# Candidates from crystals of space group P2_1 with a target band gap

To find which of 11 crystals of space group P2_1 reaches a band gap of 1.375 eV within 0.200 eV, the band gap is calculated for one candidate after another with PBE in GPAW 26.7.0. Previously calculated volume per atom for each candidate:

| candidate | volume per atom (Å³) |
|---|---|
| Pd2SiGe | 15.75 |
| FeCoSiGe | 11.87 |
| LiAgGeS3 | 21.94 |
| Co2SiGe | 11.71 |
| ZrTiSiGe | 16.96 |
| BaSnF4 | 19.75 |
| CaSnF4 | 17.96 |
| NiRuSi2 | 12.35 |
| ScAlInN3 | 13.49 |
| ZnTl2I4 | 43.15 |
| SrSnF4 | 16.58 |

Earlier results for crystals of space group P2_1 show that those with a larger volume per atom mostly have a larger band gap. This guides the choice.

1. Starting with Pd2SiGe gives a band gap of 0.000 eV.
2. Since the value is below the target, a candidate with a larger volume per atom follows: LiAgGeS3, at 21.94 Å³. Result: 1.456 eV.

This is the crystal sought, and the search ends.